### Strain along [11-20] under uniaxial stress needed for a given maximum zone-centre phonon frequency without LO shift in GaInO3 (R3c)

Question: at which strain along [11-20] under uniaxial stress does the maximum zone-centre phonon frequency without LO shift of GaInO3 (R3c) reach 626 cm⁻¹, within 1 cm⁻¹? Calculations with PBEsol in the unnamed code answer it. The accessible settings are limited to -0.8, 0, +0.8 and +1.6 %.

First run: 0 %, giving 632 cm⁻¹. This is too high, and one run does not show which way to go. A second run at +0.8 % gives 629 cm⁻¹. Drawing a straight line through the last two results puts the target near +1.60 %. The run at +1.6 %, the nearest setting, gives 626 cm⁻¹. The target 626 cm⁻¹ is met within the tolerance, and the search ends.